# Candidates for a given mean nearest-neighbour distance from crystals that contain tin

Among 8 crystals that contain tin, which one has a mean nearest-neighbour distance of 3.167 Å? The tolerance is 0.030 Å. Candidates are calculated one after another with PBEsol in VASP.

The following table gives the mean atomic mass of all candidates. These values were available before the search.

| candidate | structure | mean atomic mass (u) |
|---|---|---|
| GaNiSn | I4mm | 82.4 |
| Fe6Si3GeSn2 | P-6m2 | 60.8 |
| BeAg2SnSe4 | I-4 | 82.4 |
| SnPb5Te6 | C2/m | 160.0 |
| Si2GeSn3N8 | Pm | 42.6 |
| GeSnN2 | I-42d | 54.8 |
| In3Ag3SnSb | Pmm2 | 113.6 |
| Ge5Sn2C | P3m1 | 76.6 |

Earlier results indicate a rule for crystals that contain tin. Those with a higher mean atomic mass mostly show a larger mean nearest-neighbour distance. The search relies on this rule.

The calculation for BeAg2SnSe4 comes first. It yields 2.367 Å. The value is below the target. The next candidate needs a higher mean atomic mass. SnPb5Te6 has 160.0 u and gives 3.184 Å. This is the crystal that was looked for. No further candidates need to be checked.